Finding a crystal with a given substitution energy among lead-doped crystals that contain tin

Which of 11 lead-doped crystals that contain tin has a substitution energy of 0.9 eV, within 0.1 eV? Calculations in VASP with PBEsol answer this, one candidate after another.

Earlier calculations give the distance to the site's neighbours of each candidate. The table lists them.

| candidate | crystal structure | defect | mean distance to neighbours (Å) |
|---|---|---|---|
| GaCuSn2O6 | R3 | Pb-doped, cell of 40 atoms | 2.4048 |
| Nb2SnC | P6_3/mmc | Pb-doped, cell of 32 atoms | 3.1148 |
| Ni3Sn | P6_3/mmc | Pb-doped, cell of 24 atoms | 2.6562 |
| NaSn2 | C2/m | Pb-doped, cell of 24 atoms | 3.0030 |
| Au5Sn | R32 | Pb-doped, cell of 24 atoms | 2.9890 |
| InAg6Sn | P4/mmm | Pb-doped, cell of 32 atoms | 2.9904 |
| Fe3Sn | Fm-3m | Pb-doped, cell of 32 atoms | 2.5996 |
| Si4Ge3Sn | P3m1 | Pb-doped, cell of 32 atoms | 2.5833 |
| CoCu2SnS4 | I-42m | Pb-doped, cell of 32 atoms | 2.7001 |
| Zr10Sn7 | P-31m | Pb-doped, cell of 34 atoms | 2.8256 |
| Ba5Ga5Sn | P-6m2 | Pb-doped, cell of 44 atoms | 3.4857 |

Among lead-doped crystals that contain tin, a larger distance to the site's neighbours mostly goes with a lower substitution energy. Earlier results show this. We use it to choose the next candidate.

First, Pb-doped Ba5Ga5Sn is calculated. Its substitution energy is 0.2 eV.

The result is too low. The search moves to a smaller distance to the site's neighbours. The next candidate is Pb-doped Nb2SnC, at 3.1148 Å. It yields 0.7 eV.

A linear estimate suggests a distance to the site's neighbours of about 2.9664 Å. No remaining candidate is closer to this than Pb-doped Au5Sn, at 2.9890 Å. The calculation gives 0.6 eV.

With Pb-doped Au5Sn, the value moved the wrong way. The rule of thumb does not hold here. The distance to the site's neighbours alone does not decide the result. We continue. Since the result is too low, the next candidate has a smaller distance to the site's neighbours. It is Pb-doped Zr10Sn7, whose distance to the site's neighbours is 2.8256 Å. The calculation gives 0.8 eV.

The value meets the target of 0.9 eV. The search ends with this crystal.